## Matching a target ionisation energy within a set of films that contain aluminium

Among 10 films that contain aluminium, we look for one with an ionisation energy of 5.4 eV within 0.1 eV, calculating the ionisation energy with PBE in the unnamed plane-wave code for one candidate at a time. The following table shows the band gap of each candidate, taken from earlier calculations.

\begin{tabular}{lrrr}
\hline
candidate & crystal structure & film & band gap (eV) \\
\hline
Al2Ga2InAs2P3(010) & Cm & 8.0 Å & 1.285 \\
Al4GaP5(100) & Imm2 & 3.9 Å & 2.249 \\
Al4BiSbAs2(11-20) & R3m & 4.3 Å & 1.626 \\
Al2Ga3P5(11-20) & R3m & 7.8 Å & 1.351 \\
Al2TeC(11-20) & R3m & 9.0 Å & 0.489 \\
NbAlO4(100) & C2/m & 17.5 Å & 3.208 \\
ScAlO3(11-20) & R3c & 7.7 Å & 3.736 \\
Sc3Al2N5(010) & Immm & 8.9 Å & 0.856 \\
AlGa2In2Sb5(11-20) & R3m & 6.8 Å & 0.212 \\
AlGaIn3As3N2(010) & Cm & 3.9 Å & 1.754 \\
\hline
\end{tabular}

Among films that contain aluminium, a larger band gap mostly goes with a higher ionisation energy, according to earlier results. The search uses this to pick the next candidate.

1. We calculate Al2Ga3P5(11-20) first and obtain 5.6 eV.
2. The result is too high. A smaller band gap points to Al2Ga2InAs2P3(010), with 1.285 eV, and the calculation gives 5.3 eV.

The result matches the target within the tolerance, which identifies this crystal as the one sought.